### AlInO3 (P6_3/mmc): setting the band gap by biaxial strain in the (0001) plane

Sought here is the biaxial strain in the (0001) plane that gives AlInO3 (P6_3/mmc) a band gap of 2.295 eV within 0.010 eV. The values come from PBEsol in VASP 6.6.1. Runs are possible only at -0.5, 0, +0.5 and +1 %.

With 0 % as the starting point, the value is 2.265 eV. With the value below target and no direction yet known, a run at +1 % follows and yields 2.169 eV. Following a straight line through the last two runs leads to about -0.31 %. At -0.5 %, nearest to that, the result is 2.314 eV. Between -0.5 % and 0 % lies the target, 2.295 eV, but neither of these neighbouring settings comes within the tolerance. -0.5 % gives the closest result, 2.314 eV. Interpolating linearly between the two results gives an estimate of about -0.31 %.